Finding the biaxial strain in the (11-20) plane that gives Ta2Al3C4 (P6_3/mmc) a chosen strain normal to the plane

The task is to find the biaxial strain in the (11-20) plane at which Ta2Al3C4 (P6_3/mmc) has a strain normal to the plane of −1.2 %, within 0.1 %, using PBEsol in Quantum ESPRESSO 7.5. The choice is limited to -2, -1, +1 and +2 %, since runs are possible only there.

At −1 %, the first run gives 0.7 %. +1 % comes next and gives −0.6 %. It was chosen because the value so far is too high and a crystal that is stretched in a plane usually gets thinner across it.

Through the last two results, a straight line meets the target at about +1.9 %, so the next run is at +2 %. It gives −1.2 %. This is within the tolerance, so the search ends after three runs.

For reference, the runs are listed below in the order they were made.

| strain (%) | normal strain (%) |
|---|---|
| −1 | 0.7 |
| 1 | −0.6 |
| 2 | −1.2 |